At which biaxial strain in the (0001) plane does the in-plane stress of Mg3BiSb (P3m1) reach −1.66 GPa, within 0.10 GPa? We answer this with PBEsol calculations in the unnamed plane-wave code. Calculations are available only at -1.6, -0.8, +0.8 and +1.6 %.

The first run, at −0.8 %, gives −0.77 GPa.
−1.6 % is chosen next because the value is too high and more stretching needs more tensile stress. This run gives −1.61 GPa.
The result is close enough to the target of −1.66 GPa, so no further runs are needed.